For YAlO3 (R-3c), the minimum direct gap should reach 5.166 eV, give or take 0.020 eV. The setting varied is the biaxial strain in the (0001) plane, and each run uses PBE in Quantum ESPRESSO 7.5. Before these calculations, all structures had been relaxed with PBEsol. Runs are available only at the following settings: 0, +0.75, +1.5 and +2.25 %.

The search starts at +0.75 %, which gives 5.090 eV. Too low so far. To find out which way to move, a second run is done at +1.5 %, with a result of 4.954 eV. The last two runs, joined by a straight line, give an estimate of about +0.33 %. The next run therefore goes to 0 %, the nearest available setting, giving 5.180 eV. That falls within the tolerance, which completes the search in three runs.